Goal: a density of 10.10 g/cm³ for Bi (R-3m), within 0.01 g/cm³, set by biaxial strain in the (0001) plane. All runs are PBEsol calculations in VASP. The available settings are limited to -0.75, 0, +0.75 and +1.5 %. No other values can be run.

The first run, at -0.75 %, gives 10.14 g/cm³.
The value is too high. Since stretching a crystal usually lowers its density, the next run uses 0 %, which gives 10.08 g/cm³.
Look at -0.75 % and 0 %. No other setting lies between them. The target of 10.10 g/cm³ falls between their results. But both results miss the tolerance. So the search ends with 0 % as the closest, at 10.08 g/cm³. Drawing a straight line between the two results gives about -0.25 %.